Which of these 14 films that contain silicon has an electron affinity of 3.825 eV, within 0.100 eV? To find out, I calculate the electron affinity for one candidate at a time with PBEsol in GPAW 26.7.0. The relaxation of the structures was done separately, with r2SCAN, before these calculations. Earlier calculations give the band gap for every candidate, as follows:

| candidate | crystal structure | film | band gap (eV) |
|---|---|---|---|
| SnSiO4(110) | C222_1 | 5.1 Å | 2.7 |
| SiGeO4(100) | P2_1 | 4.3 Å | 4.4 |
| HfSiC2(11-20) | R3m | 8.2 Å | 0.7 |
| MgSiO3(001) | C2/c | 7.4 Å | 3.0 |
| AlSiP3(001) | Pnma | 9.1 Å | 0.2 |
| SiO2(100) | rutile | 8.4 Å | 4.7 |
| Si2GeN4(010) | P2_1/m | 4.4 Å | 0.7 |
| Si3Sn(010) | Fmm2 | 9.6 Å, H-capped | 0.7 |
| SiC(10-10) | P6_3mc | 5.3 Å, H-capped | 3.2 |
| LiSi2N3(110) | Cmc2_1 | 4.6 Å | 3.3 |
| BeSiAs2(110) | I-42d | 7.5 Å | 0.6 |
| Si2Sn(100) | I-4m2 | 6.1 Å, H-capped | 1.0 |
| Si2N2O(010) | Cmc2_1 | 5.5 Å | 2.9 |
| Rb2SiF6(110) | Fm-3m | 12.2 Å | 6.7 |

Earlier results for films that contain silicon show that those with a larger band gap mostly have a smaller electron affinity, so I used that to guide the choice.

The first candidate was SnSiO4(110), with an electron affinity of 5.350 eV.

Since the result is above the target, I moved to a larger band gap and took SiO2(100) (4.7 eV), which gave 3.778 eV.

That matches the target of 3.825 eV within the tolerance, so this is the crystal I was looking for. It took two runs to find it.